The question here is which of 9 crystals of space group P-4m2 has a maximum zone-centre phonon frequency without LO shift of 307.14 cm⁻¹, within 10.00 cm⁻¹. I calculated the maximum zone-centre phonon frequency without LO shift for one candidate at a time with PBEsol+D3(BJ) in GPAW 26.7.0.

The volume per atom of each candidate is known from earlier calculations and is listed in the following table.

| candidate | volume per atom (Å³) |
|---|---|
| KLiSnN2 | 16.41 |
| Ga2AsP | 21.22 |
| In2AsP | 25.90 |
| GaAl3N4 | 10.70 |
| Al2AsP | 21.17 |
| ZnHgS2 | 21.57 |
| Al2SbP | 23.84 |
| InAlSb2 | 30.57 |
| MgHgS2 | 23.27 |

The choice was guided by earlier results for crystals of space group P-4m2, in which a larger volume per atom mostly came with a lower maximum zone-centre phonon frequency without LO shift.

A first calculation for GaAl3N4 gave 828.11 cm⁻¹. The value was too high. In2AsP has a larger volume per atom (25.90 Å³) and gave 311.32 cm⁻¹. Its value matches the target of 307.14 cm⁻¹ within the tolerance, so this is the crystal I was looking for.